# Choosing among point defects in crystals that contain silicon to match a set substitution energy

The aim is to find a crystal among 12 point defects in crystals that contain silicon whose substitution energy is -0.908 eV, accurate to 0.200 eV. Candidates are run one at a time with r2SCAN in VASP.

We already have the changes in volume per atom of all the candidates from earlier work:

```
candidate  crystal structure                      defect  change in volume (%)
ZrSiS                 P4/nmm   O-doped, cell of 24 atoms                  -2.3
Si2Sn                  I-4m2  Bi-doped, cell of 30 atoms                   0.7
Ag2SiTe3              Cmc2_1  Pb-doped, cell of 36 atoms                   1.6
Si7Sn                  I-42m  Sb-doped, cell of 32 atoms                  -0.2
SiGe             zinc blende  Ga-doped, cell of 32 atoms                   0.4
Li2Si                   R-3m  Ge-doped, cell of 24 atoms                   0.4
ZrCo2Si2              I4/mmm  Bi-doped, cell of 25 atoms                   2.6
Si5Ge2Sn                P3m1  Sb-doped, cell of 32 atoms                   1.6
Si2GeSnO8                 P1  Al-doped, cell of 24 atoms                   3.0
SiC3                    P3m1  As-doped, cell of 36 atoms                   0.7
Pd2Si           antifluorite  Bi-doped, cell of 24 atoms                   4.9
Si5SnC6                 P31m  Al-doped, cell of 36 atoms                   0.9
```

In earlier work on point defects in crystals that contain silicon, the substitution energy has generally been higher where the change in volume per atom is larger, so we pick candidates with that in mind.

For Ge-doped Li2Si, the first candidate, the calculated substitution energy is -0.370 eV. The result is too high. Choosing a smaller change in volume per atom, we take Sb-doped Si7Sn, whose change in volume per atom is -0.2 %, and get 0.548 eV. Against the rule of thumb, Sb-doped Si7Sn ends up further from the target. The change in volume per atom is therefore only part of the picture, and the search continues. Since the value is too high, a crystal with a smaller change in volume per atom comes next. That is O-doped ZrSiS, at -2.3 %, and it yields -0.983 eV. This is the crystal in question, found after three runs.